I looked for the biaxial strain in the (0001) plane at which HfTaVC3 (P3m1) has a mean nearest-neighbour distance of 2.208 Å, allowing 0.001 Å either way, using PBE in VASP. The calculations can only be carried out at 0, +0.5, +1 and +1.5 %, so the answer is limited to these settings.

The calculation at 0 %, the first of the series, gave 2.194 Å. It is known that stretching a crystal usually moves its atoms apart. As the value was too low, the next run used +1 %, and the result was 2.204 Å. Drawing a straight line through the last two results, one arrives at about +1.40 %. The closest setting available is +1.5 %, and it gave 2.210 Å. No setting meets the requirement. The target of 2.208 Å lies between the results for +1 % and +1.5 %, which are neighbouring settings, but neither result is within the tolerance. The closer of the two is +1.5 %, with 2.210 Å. A straight line between the two results reaches 2.208 Å at about +1.33 %.

The runs described above are listed below in the order in which they were made.

| strain (%) | mean nearest-neighbour distance (Å) |
|---|---|
| 0 | 2.194 |
| 1 | 2.204 |
| 1.5 | 2.210 |